Among 14 crystals of space group Fd-3m, we want the one whose density lies within 0.20 g/cm³ of 5.08 g/cm³. We calculate the density for one candidate at a time with PET-OMAD-S, using UPET.

The candidates and their known mean atomic mass are listed below.

```
candidate,mean atomic mass (u)
RbOs2O6,62
CsAlO2,48
Si2C,23
Ge3As4,74
GeSnTe2,112
Cd2Os2O7,65
La2Sn2O7,57
Nb2Pb2O7,65
Y2Hf2O7,59
CsW2N6,65
AlTlO2,66
NaOs2O6,55
CO2,15
Ni3S4,43
```

For crystals of space group Fd-3m, previous results indicate that the density mostly rises with the mean atomic mass: a higher mean atomic mass tends to mean a higher density. The choice of candidate follows this trend.

We start with NaOs2O6. It gives 6.50 g/cm³.

That is above the target, so the next candidate should have a lower mean atomic mass: Ni3S4, whose mean atomic mass is 43 u. It gives 5.04 g/cm³.

That result is within the tolerance, so this crystal is the one sought.